Calculations with HSE06@PBE, run in GPAW 26.7.0, are used to find the biaxial strain in the (010) plane that brings the minimum direct gap of In4AsP3 (Cm) to 1.067 eV, allowing 0.005 eV either way. Each structure had first been relaxed with PBEsol, a separate method from that used for the calculations themselves. The choice is limited, as the calculations can be carried out only at -1, -0.5, 0, +0.5 and +1 %.

At 0 %, the starting point, the result is 1.020 eV. So far the value is too low, and with a single run there is no telling which direction helps. At -1 %, the second run gives 1.068 eV. Close enough to the target of 1.067 eV, that result ends the search.